We look for a minimum direct gap of 5.193 eV, within 0.100 eV, among 9 crystals that contain lithium. Each candidate gets its own r2SCANh calculation in VASP 6.6.1. The crystal structures were relaxed beforehand with PBE. The mean atomic mass is known for every candidate. It is given below:

| candidate | mean atomic mass (u) |
|---|---|
| KLiTe2H2 (Pm) | 51 |
| Li3VO4 (Pmn2_1) | 17 |
| Li2ClF (P4/mmm) | 17 |
| Li4AgCl5 (I4/mmm) | 31 |
| LiGaO2 (P6_3/mmc) | 27 |
| SrLi4TeC (R3m) | 36 |
| K5LiSe3 (P-62m) | 49 |
| Li2NbCo3O8 (R-3m) | 29 |
| LiCoO2 (R-3m) | 24 |

For crystals that contain lithium, mean atomic mass and minimum direct gap mostly move in opposite directions in earlier results. A higher mean atomic mass thus points to a smaller minimum direct gap. This rule is limited to crystals that contain lithium.

The first candidate is K5LiSe3. Its minimum direct gap comes out at 2.345 eV. The value falls short. A lower mean atomic mass should help, so Li4AgCl5 (31 u) is next. It gives 5.244 eV. This is within the tolerance. The search is complete.